## Finding the share of Co replaced by Ir that gives MnCoGe2 (P6/mmm) the density of states near the Fermi level we want

Which share of Co replaced by Ir gives MnCoGe2 (P6/mmm) a density of states near the Fermi level of 0.596 states/eV per atom, to within 0.008 states/eV per atom? We find out by calculating with PBEsol in the unnamed plane-wave code. Here the calculations cover 0, 33.3, 66.7 and 100 % and no other settings.

The first run, at 33.3 %, gives 0.638 states/eV per atom.

We're above the target, but with a single run we can't tell which direction helps. So we run at 66.7 % and get 0.597 states/eV per atom.

This one lands close enough to 0.596 states/eV per atom, inside the tolerance, and the search ends.